Goal: find the pressure that brings the mean nearest-neighbour distance of BaSrZrHfO6 (Pmmm) to 2.1836 Å within 0.0020 Å, using LDA calculations in the unnamed plane-wave code. The settings open to me are 0, 2.5, 5, 7.5 and 10 GPa. Nothing in between can be run.

At 7.5 GPa the result is 2.1907 Å. It is known that pressure usually brings the atoms closer together. The value I have is too high, so I stepped to 10 GPa on the appropriate side and obtained 2.1823 Å. The result is within tolerance of the target, so no further runs are needed. Total: two runs.